Which of 11 crystals that contain lead has a volume per atom of 13.994 Å³, within 0.600 Å³? To answer this, the volume per atom is computed with PBEsol, using VASP 6.6.1, for one candidate at a time. The following table gives the known mean atomic mass of every candidate.

| candidate | structure | mean atomic mass (u) |
|---|---|---|
| Ge5Pb | I-4m2 | 95.06 |
| Sr2NbPbO6 | P4/mmm | 57.13 |
| HfSnPb2O6 | I4/m | 80.76 |
| Si5Ge6Pb | Cm | 65.28 |
| SiSnPb2O6 | R-3 | 65.72 |
| Ge4Sn2Pb3C | R3m | 116.16 |
| SiSn2PbO8 | Cmmm | 50.06 |
| ScNbPb2O6 | Amm2 | 64.83 |
| Y2AlSi2Pb | C2/m | 78.03 |
| SnPb2SeS2 | Imm2 | 112.70 |
| SnPb5Se3S3 | Cm | 123.98 |

For crystals that contain lead, earlier results show a general trend: where the mean atomic mass is higher, the volume per atom is mostly larger. This trend guides the choice.

For the first candidate, SiSnPb2O6, the calculated volume per atom is 11.671 Å³. The result lies below the target, so the search turns to HfSnPb2O6, whose mean atomic mass of 80.76 u is higher. Its calculated value is 13.544 Å³. This crystal meets the target of 13.994 Å³ within the tolerance, and the search ends after two runs.